# Finding the strain along [0001] under uniaxial stress at which Be2CdHgS4 (P3m1) reaches a set volume per atom

The aim is the strain along [0001] under uniaxial stress at which the volume per atom of Be2CdHgS4 (P3m1) comes to 19.210 Å³, within 0.008 Å³. The runs use PBEsol in the unnamed plane-wave code. The accessible settings are limited to -1.5, -0.75, 0, +0.75 and +1.5 %.

At −0.75 %, the first run yields 19.169 Å³. The value so far is too low. Since stretching a crystal usually gives it more volume, the next run uses 0 %, which gives 19.205 Å³. The result lies close enough to 19.210 Å³, within the tolerance, and the search is complete.